### Matching a required formation energy within crystals of four elements

Target: formation energy of -2.97 eV/atom (tolerance 0.07 eV/atom). Candidates: 11 crystals of four elements. Method: r2SCAN, VASP 6.6.1, one candidate per run. The following table lists the known mean atomic mass of each candidate.

\begin{tabular}{lrr}
\hline
candidate & structure & mean atomic mass (u) \\
\hline
ZnIn2TeSe3 & Cm & 94.2 \\
CaTi2PbO6 & Amm2 & 43.9 \\
Pt2Ir2Si3Ge & Pm & 116.4 \\
Ta3NbV2N3 & P1 & 86.6 \\
NaScPBr & R3m & 44.7 \\
GaInAg2O4 & P2/c & 58.0 \\
InAgW2O8 & P2/c & 59.9 \\
In4As2PN & I-4 & 81.8 \\
Ta2WMoN4 & P3m1 & 87.2 \\
YScIn2N4 & I-4m2 & 52.4 \\
LiAgPbN2 & P-4m2 & 70.0 \\
\hline
\end{tabular}

Among crystals of four elements, a higher mean atomic mass has mostly gone with a higher formation energy in earlier results, and the search uses this.

The search starts with NaScPBr, which gives -1.50 eV/atom.

Above target. A candidate with a lower mean atomic mass is taken: CaTi2PbO6, mean atomic mass = 43.9 u, giving -3.00 eV/atom.

Search complete: this crystal meets -2.97 eV/atom.